# Effect of share of Cu replaced by Ag on the mean nearest-neighbour distance of Mg3Cu5 (C222), with a target value in view

Using PBEsol in SIESTA 5.4.2, I look for the share of Cu replaced by Ag at which Mg3Cu5 (C222) reaches a mean nearest-neighbour distance of 2.590 Å, within 0.010 Å. The settings I can compute are limited to 0, 40, 60, 80 and 100 %.

The first run, at 80 %, gives 2.745 Å. Too high so far. I probe 60 % to see which way the value moves, and obtain 2.724 Å. Since the last step helped but did not suffice, I go further, to 40 %, and obtain 2.681 Å. Right direction, but too short a step. I continue to 0 % and get 2.590 Å. This result lies within the tolerance of the target, and I stop after four runs.

Below are the runs described above, listed from first to last.

| share replaced (%) | mean nearest-neighbour distance (Å) |
|---|---|
| 80 | 2.745 |
| 60 | 2.724 |
| 40 | 2.681 |
| 0 | 2.590 |